### Finding the biaxial strain in the (0001) plane that gives ZrHfN2 (P-6m2) a target volume per atom

At which biaxial strain in the (0001) plane does the volume per atom of ZrHfN2 (P-6m2) come to 12.23 Å³, within 0.02 Å³? This is determined here with PBE calculations carried out in Quantum ESPRESSO. The calculations are possible at the settings 0, +0.8, +1.6 and +2.4 % and at no others.

Starting at 0 %, the calculation returns 11.93 Å³. So far the value is too low. Since stretching a crystal usually gives it more volume, the next setting should lie on the side that corrects this, and +1.6 % was chosen. It gave 12.24 Å³. This result lies close enough to the target, so no further runs are needed.